Using VASP 6.6.1 with PBE, we calculate the effective hole mass of 10 crystals of space group P3m1 one at a time, until one reaches 0.901 mₑ within 0.020 mₑ.

From earlier calculations, the minimum direct gap of every candidate is already known:

| candidate | minimum direct gap (eV) |
|---|---|
| Cs3BiSbCl9 | 2.878 |
| Cd4Te3Se | 0.316 |
| Cu2BrCl | 0.451 |
| ScAl2BP4 | 0.819 |
| GaBP2 | 0.956 |
| YScBi2O6 | 1.944 |
| MgZn5Pb2Te8 | 1.123 |
| Mg2BeSeS2 | 2.513 |
| Y2Al5BN8 | 2.248 |
| ZnPbSe2 | 1.343 |

Guiding the search is a trend seen earlier in crystals of space group P3m1, whose members with a larger minimum direct gap mostly show a larger effective hole mass.

For ScAl2BP4, the first candidate, the result is 0.503 mₑ.

Below target, so we choose a larger minimum direct gap. YScBi2O6 (1.944 eV) gives 0.565 mₑ.

With the result too low, we turn to Cs3BiSbCl9, which has a larger minimum direct gap (2.878 eV). Result: 1.332 mₑ.

A linear estimate based on the last two results gives a minimum direct gap of about 2.353 eV. Of the remaining crystals, Y2Al5BN8 is closest at 2.248 eV, and its result is 0.908 mₑ.

Here the search ends, since this is the crystal that was looked for.